Which of 11 crystals of space group Pmm2 has a Young's modulus of 44.26 GPa, within 8.00 GPa? The Young's modulus is calculated with SevenNet-l3i5 in SevenNet, one candidate at a time. Earlier calculations give the volume per atom for each candidate. The values are listed below.

```
candidate	volume per atom (Å³)
AlCuAg2	15.695
Cs2TaNbO6	18.844
AlCu6Sn	13.390
TiCrN2	8.864
Ti2TaMoSi4	15.166
TaWMo2P4	14.940
BaCaHf2O6	14.424
Zn3HgTe3S	28.755
Al4Co2NiIr	12.380
Cu5PdSn2	14.785
NaYZr2O6	15.428
```

For crystals of space group Pmm2, volume per atom and Young's modulus mostly move in opposite directions in earlier results. A larger volume per atom thus points to a lower Young's modulus. This rule is limited to crystals of space group Pmm2. BaCaHf2O6 is calculated first and gives 192.91 GPa. Above target. We move to a larger volume per atom and calculate AlCuAg2, at 15.695 Å³. This gives 57.36 GPa. Since the result is too high, the next choice is Cs2TaNbO6, with a larger volume per atom of 18.844 Å³. The calculation gives 79.75 GPa. The result for Cs2TaNbO6 moved away from the target, against the rule of thumb. So the volume per atom is not all that counts. The search continues. Since the result is too high, the next choice is Zn3HgTe3S, with a larger volume per atom of 28.755 Å³. The calculation gives 47.05 GPa. Its result lies within the tolerance of the target value, 44.26 GPa. This crystal is the one sought.